Which of 11 crystals that contain indium has a mean nearest-neighbour distance of 2.4415 Å within 0.0300 Å? Candidates calculated in turn with MACE-MPA-0+D3(BJ) using MACE.

Candidates with their known mean atomic mass:

```
candidate	structure	mean atomic mass (u)
Al2Ga5InSb2P6	Pm	59.17
Al3Ga2InAs5P	Cm	61.73
GaIn4Sb5	Imm2	113.78
AlGaIn2AsP3	Pm	61.77
InBi3S6	R3m	93.41
LuInO3	R32	67.56
In3AsP2	I-4m2	80.22
InAlN2	Pmc2_1	42.45
Sc3AlIn2N6	C2/m	39.63
Zn2In2CdO6	R3m	51.71
GaIn5P6	Pm	69.14
```

For crystals that contain indium, earlier results give a trend: where the mean atomic mass is higher, the mean nearest-neighbour distance is mostly larger. The choice of candidates follows this. Run 1, InBi3S6: mean nearest-neighbour distance 2.7181 Å. Too high, so the search moves to a lower mean atomic mass. GaIn5P6, with 69.14 u, gives 2.4983 Å. Estimate by straight line: mean atomic mass ≈ 62.87 u. Next AlGaIn2AsP3 (61.77 u): 2.4407 Å. This is the crystal sought. Search closed.